Searching films with (10-10) faces for a target surface energy

Using VASP 6.6.1 at the LDA level, we looked for a crystal among 11 films with (10-10) faces whose surface energy is 0.4 J/m², within 0.1 J/m², one calculation at a time.

The mean nearest-neighbour distance of each candidate is already known from earlier calculations:

| candidate | crystal structure | film | mean nearest-neighbour distance (Å) |
|---|---|---|---|
| InSb(10-10) | wurtzite | 15.7 Å | 2.777 |
| MgAg(10-10) | R-3m | 3.4 Å | 2.733 |
| AlP(10-10) | wurtzite | 13.3 Å | 2.321 |
| MgTe(10-10) | wurtzite | 4.0 Å | 2.695 |
| CoPd(10-10) | P-3m1 | 4.5 Å | 2.414 |
| TaVC2(10-10) | R-3m | 4.4 Å | 2.006 |
| RbFeMo2O8(10-10) | P-3m1 | 14.6 Å | 1.822 |
| GaAs(10-10) | wurtzite | 3.4 Å | 2.382 |
| CuPtSn2(10-10) | P-3m1 | 10.6 Å | 2.612 |
| Mg2ZnO3(10-10) | P-3m1 | 10.3 Å | 1.970 |
| MgS(10-10) | P6_3mc | 6.9 Å | 2.354 |

Earlier results for films with (10-10) faces suggest that the surface energy is mostly lower where the mean nearest-neighbour distance is larger, and the search uses this as a guide.

We began with Mg2ZnO3(10-10), which gives 3.0 J/m². Too high. A larger mean nearest-neighbour distance should help, so MgTe(10-10) (2.695 Å) comes next, giving 0.4 J/m². This crystal matches the target of 0.4 J/m², and the search stops.